To find a crystal among 12 point defects in crystals that contain oxygen with a substitution energy of 4.88 eV, within 0.40 eV, the candidates were calculated one by one with r2SCAN, using the unnamed code.

Values of the change in volume per atom for all candidates came from earlier calculations and are shown below.

| candidate | crystal structure | defect | change in volume (%) |
|---|---|---|---|
| InCuO2 | R-3m | Hg-doped, cell of 28 atoms | 1.697 |
| YGaO3 | P6_3cm | P-doped, cell of 30 atoms | 4.424 |
| Sr3V2O8 | R-3m | Ca-doped, cell of 52 atoms | -0.578 |
| MgZn3O4 | P3m1 | N-doped, cell of 32 atoms | 0.198 |
| SiO2 | P3_221 | Cd-doped, cell of 54 atoms | 2.453 |
| LiInO | P4/mmm | F-doped, cell of 24 atoms | 1.500 |
| SrWO4 | I4_1/a | Lu-doped, cell of 24 atoms | -6.196 |
| MnAl2O4 | spinel | Ag-doped, cell of 56 atoms | 0.669 |
| SrSiO3 | cubic perovskite | S-doped, cell of 40 atoms | 8.766 |
| InBiO3 | R3c | Ge-doped, cell of 40 atoms | -0.226 |
| MgZnSn2O6 | R3 | Al-doped, cell of 40 atoms | -0.397 |
| CaWO4 | I4_1/a | Sc-doped, cell of 48 atoms | -2.732 |

Previous results for point defects in crystals that contain oxygen indicated that the change in volume per atom and the substitution energy mostly rose together, with a larger change in volume per atom usually meaning a higher substitution energy. This informed the selection.

Starting with Ca-doped Sr3V2O8, the substitution energy was found to be 0.40 eV. To bring the value up, the search moved to a larger change in volume per atom: P-doped YGaO3, with 4.424 %, gave 7.43 eV. A straight line through the last two results placed the target at a change in volume per atom of about 2.610 %. Of the remaining candidates, Cd-doped SiO2 came nearest, with 2.453 %, and gave 11.39 eV. For Cd-doped SiO2 the result went the wrong way, which showed that the change in volume per atom alone did not determine the outcome. The search was nevertheless continued. As the result lay above the target, Al-doped MgZnSn2O6 was taken next for its smaller change in volume per atom of -0.397 %, and it gave -1.90 eV. The last two results, joined by a straight line, pointed to a change in volume per atom of about 1.057 %. The nearest remaining candidate, Ag-doped MnAl2O4 with 0.669 %, gave 4.73 eV. After five runs, Ag-doped MnAl2O4 was found to meet the target with 4.73 eV.